Which of 11 films with (111) faces has a surface energy of 1.55 J/m², within 0.05 J/m²? The surface energy is calculated with MACE-MPA-0 in MACE, one candidate at a time. Known mean nearest-neighbour distance of the candidates, from earlier calculations, is listed below.

| candidate | crystal structure | film | mean nearest-neighbour distance (Å) |
|---|---|---|---|
| IrSn2(111) | fluorite | 11.0 Å | 2.76 |
| Cs2TeI6(111) | Fm-3m | 20.1 Å | 3.25 |
| Pd(111) | fcc | 17.9 Å | 2.80 |
| CoSi2(111) | fluorite | 12.2 Å | 2.31 |
| Te(111) | Pm-3m | 14.5 Å | 3.11 |
| CeO2(111) | fluorite | 6.3 Å | 2.32 |
| PtSn2(111) | fluorite | 7.4 Å | 2.82 |
| Pt(111) | fcc | 6.9 Å | 2.81 |
| Mg2Sc6O(111) | Fm-3m | 10.4 Å | 2.44 |
| Au(111) | fcc | 9.4 Å | 2.94 |
| VAg3(111) | Cu3Au type | 7.2 Å | 2.87 |

Guide for films with (111) faces, from earlier results: a larger mean nearest-neighbour distance mostly comes with a lower surface energy.

The search starts with Mg2Sc6O(111), which gives 1.20 J/m². To bring the value up, CoSi2(111) follows, whose mean nearest-neighbour distance of 2.31 Å is smaller. Result: 1.51 J/m². The match to 1.55 J/m² identifies this crystal as the one sought. Two runs were made in all.